Search over strain along [1-100] under uniaxial stress for WMoSe2S2 (P-6m2). Goal: mean nearest-neighbour distance = 2.4791 Å within 0.0008 Å. Runs: GFN1-xTB, tblite. Runs are available only at -2, -1, 0, +1 and +2 %.

First run at 0 % gives 2.4868 Å.

The result is too high, and stretching a crystal usually moves its atoms apart. That points to -1 %, which was run next and gives 2.4792 Å.

This is within the tolerance around the target of 2.4791 Å, so the search ends here after two runs.